Which strain along [11-20] under uniaxial stress brings the uniaxial stress of SiGe (R-3m) to -2.3 GPa, within 0.2 GPa, can be answered with GFN1-xTB calculations in tblite 0.8.0, and that is what was done here. Only -2, -1, +1 and +2 % are available as settings for the runs.

A first calculation at +2 % comes out at 2.0 GPa.

At this point the result is too high. We know that more stretching needs more tensile stress, so the search moves to +1 %, and that run gives 1.0 GPa.

Drawing a straight line through the two most recent points puts the target near -2.3 %, so the next run is at -2 %, the closest setting available, and it yields -2.2 GPa.

That falls within the tolerance, so no further runs are needed.